Which of 15 crystals of four elements has a maximum zone-centre phonon frequency without LO shift of 437 cm⁻¹, within 20 cm⁻¹? The maximum zone-centre phonon frequency without LO shift is calculated with MACE-MPA-0 in MACE 0.3.16, one candidate at a time.

From earlier calculations, the mean nearest-neighbour distance is known for every candidate:

```
candidate,structure,mean nearest-neighbour distance (Å)
Zr6HfGeO16,C2,2.0065
MnFe2Co3Ni6,Pmm2,2.4954
In3AsPN,Cm,2.3678
LiTiCo6C2,P4/mmm,2.0123
La2VCrO6,P4/mmm,2.1255
ErNiRuSi2,I-4m2,2.4970
RbLiTa2O6,R3m,2.0342
Al3BAs2P2,Pmm2,2.2962
LaMgScO4,Aem2,2.0438
Zr2TiPb3O9,Amm2,2.0806
YTlSn2O6,I-42m,2.2018
TiCo3Rh3Mo,P-4m2,2.6194
CaLa2NbO6,P2_1/c,2.1647
Be2GeSnAs4,I-4,2.3442
Ni7IrSi6Ge2,Pm,2.3154
```

Earlier results for crystals of four elements show that those with a larger mean nearest-neighbour distance mostly have a lower maximum zone-centre phonon frequency without LO shift. This guides the choice of candidate. The first candidate is TiCo3Rh3Mo, with a maximum zone-centre phonon frequency without LO shift of 233 cm⁻¹. The last result is too low. A smaller mean nearest-neighbour distance points to In3AsPN (2.3678 Å), which gives 441 cm⁻¹. This is the crystal that was looked for, so the search ends.